Question: what biaxial strain in its plane gives MoS2 (single layer) a film height of 3.174 Å, within 0.005 Å? The runs below use RPBE as implemented in SIESTA 5.4.2. I can run calculations only at the following settings: -2.4, -1.2, 0, +1.2 and +2.4 %.

My first run is at +1.2 %. It gives 3.124 Å. The value falls short of the target. With only one run I cannot tell which way to go, so I try 0 %, which gives 3.148 Å. A straight line through the last two runs reaches the target at about -1.3 %. The nearest available setting is -1.2 %, which gives 3.172 Å. This result lies within the tolerance of the target, and I stop after three runs.